# Finding the pressure that sets the lattice parameter c of NaLaZr2O6 (P4/mmm)

The task is to find the pressure at which NaLaZr2O6 (P4/mmm) has a lattice parameter c of 8.223 Å, within 0.003 Å. Each trial is an LDA calculation in VASP 6.6.1. It should be borne in mind that the computations are limited to 0, 2, 4 and 6 GPa.

The first run, at 0 GPa, gives 8.268 Å. As the current value is too high and pressure usually shortens the lattice parameters, the search moves to 2 GPa. This gives 8.245 Å. From a linear estimate, about 3.9 GPa should hit the target. The closest available setting is 4 GPa, and its result is 8.223 Å. This meets the target of 8.223 Å within the tolerance, and the search ends after three runs.